The question was at which pressure the lattice parameter a of BaLiAs (P-6m2) reached 4.488 Å, within 0.003 Å. I answered it with calculations using PET-OMAD-S in UPET. The set of settings open to calculation was 0, 0.5, 1 and 1.5 GPa, and nothing else.

The starting point was 1 GPa, and the run there gave 4.451 Å. With the result too low, I used the fact that pressure usually shortens the lattice parameters to pick the side of the next step. 0 GPa gave 4.488 Å. The result was within the tolerance, which ended the search after two runs.